A series of optB88-vdW calculations with SIESTA 5.4.2 was used to identify the thickness of a film with (100) faces at which the band gap of Ca2SnO4 (Pbam) comes to 1.627 eV, within 0.007 eV. The crystal structures had previously been relaxed with HSE06. Calculations are available only at the following settings: 5.7, 8.6, 11.5 and 14.3 Å.

At 11.5 Å, the calculation gives 1.715 eV. The result is too high. Because one run does not reveal the trend, a further calculation at 5.7 Å was carried out, giving 1.585 eV. Because the target lies between the values at 5.7 Å and 11.5 Å, an intermediate setting, 8.6 Å, was tried. It gives 1.625 eV. This lies within the tolerance of the target value, and the search therefore stops here.